The question is at which strain along [100] under uniaxial stress the mean nearest-neighbour distance of Zr2Nb3C2N3 (Cm) reaches 2.2064 Å, within 0.0006 Å. Calculations with PBEsol in the unnamed code answer it. Runs are available only at 0, +1.5, +3 and +4.5 %.

Starting at +1.5 %, the calculation gives 2.2023 Å. So far the result is too low. Because stretching a crystal usually moves its atoms apart, the search moved to +4.5 %. That run gave 2.2081 Å.

From a straight line through the last two runs, the target lies at about +3.6 %. At +3 %, the nearest setting, the result is 2.2053 Å. The result for +3 % lies on one side of 2.2064 Å, and the result for +4.5 % lies on the other. No setting lies between +3 % and +4.5 %. Neither result is close enough. The nearer result belongs to +3 % and is 2.2053 Å. A linear estimate for the target setting is about +3.6 %.

The table below lists all runs described above, in the order in which they were made.

| strain (%) | mean nearest-neighbour distance (Å) |
|---|---|
| 1.5 | 2.2023 |
| 4.5 | 2.2081 |
| 3 | 2.2053 |